The question is which of 11 films with (100) faces has a surface energy of 1.15 J/m², within 0.07 J/m². The surface energy is calculated with PET-OMAD-S+D3(BJ) in UPET 0.3.1, one candidate at a time. Earlier calculations give the mean nearest-neighbour distance of every candidate, listed below.

```
candidate         crystal structure   film  mean nearest-neighbour distance (Å)
Al3Ga2As3P2(100)               Imm2  6.0 Å                               2.3670
AlGaO3(100)                    C2/m  5.8 Å                               1.8357
AlInP2(100)                  Pmn2_1  6.0 Å                               2.3743
GaAlN2(100)                  Pmn2_1  9.5 Å                               1.8564
ScGaN2(100)                  Pmn2_1  6.7 Å                               1.9181
Al4GaP5(100)                   Imm2  7.7 Å                               2.3226
InAlN2(100)                  Pna2_1  8.6 Å                               1.8908
Sr2Ca2SiGe(100)              Pmn2_1  4.9 Å                               2.9316
Sc2GeTe2Se2(100)               Imm2  5.6 Å                               2.6026
Sc3Ga2N5(100)                  C2/m  9.0 Å                               2.0223
Sr2HfTiO6(100)                 I4/m  5.6 Å                               2.0038
```

Earlier results for films with (100) faces show that those with a larger mean nearest-neighbour distance mostly have a lower surface energy, which helps guide the choice.

First up is Al4GaP5(100), which gives 1.27 J/m². That is too high, so a crystal with a larger mean nearest-neighbour distance comes next: AlInP2(100), whose mean nearest-neighbour distance is 2.3743 Å. It gives 1.05 J/m². That is too low, so a crystal with a smaller mean nearest-neighbour distance comes next: Al3Ga2As3P2(100), whose mean nearest-neighbour distance is 2.3670 Å. It gives 1.12 J/m². With that, the search is over, since this crystal meets the target within tolerance.